Among 14 crystals of space group P-3m1, the task is to find a crystal whose mean nearest-neighbour distance is 2.886 Å to within 0.040 Å. The mean nearest-neighbour distance is calculated with MACE-MPA-0, in MACE, candidate by candidate. The mean atomic mass of each candidate is already known and is listed below.

| candidate | mean atomic mass (u) |
|---|---|
| PtRu | 148.1 |
| NbV2B3 | 37.9 |
| TiSiO4 | 23.3 |
| GdLuO3 | 76.0 |
| V2Co3Si4 | 43.4 |
| AlInCu2O4 | 41.6 |
| Al6Co2CuIr3 | 76.7 |
| CsScW2O8 | 56.1 |
| CoCu2Ag3Sn6 | 101.8 |
| In3Ni2 | 92.4 |
| NbAlTe2 | 93.8 |
| NaLiFe4O6 | 29.1 |
| Zr3HfV2N6 | 53.2 |
| In3Au2 | 147.7 |

Earlier results for crystals of space group P-3m1 show that those with a higher mean atomic mass mostly have a larger mean nearest-neighbour distance, which guides the choice.

Candidate one is V2Co3Si4: 2.307 Å.

As the value is below the target, CoCu2Ag3Sn6 is chosen next for its higher mean atomic mass of 101.8 u. It yields 2.686 Å.

Too low, so the search moves to a higher mean atomic mass and takes In3Au2, with 147.7 u. The result is 2.866 Å.

The search ends with this crystal, which meets the target after three runs.